### Search for the strain along [110] under uniaxial stress at which LaAlO3 (cubic perovskite) reaches a given volume per atom

For LaAlO3 (cubic perovskite), the strain along [110] under uniaxial stress is varied until the volume per atom comes to 10.972 Å³ within 0.020 Å³. Runs use VASP with PBE. Runs are possible only at -3, -1.5, 0, +1.5 and +3 %.

Starting at 0 %, the result is 11.067 Å³. The value is too high, and stretching a crystal usually gives it more volume. The next setting is therefore -3 %, with a result of 10.884 Å³. The last two runs give a linear estimate of about -1.6 %, so the next run is at -1.5 %, the nearest available setting. It gives 10.974 Å³. With this result inside the tolerance, the search for 10.972 Å³ is complete.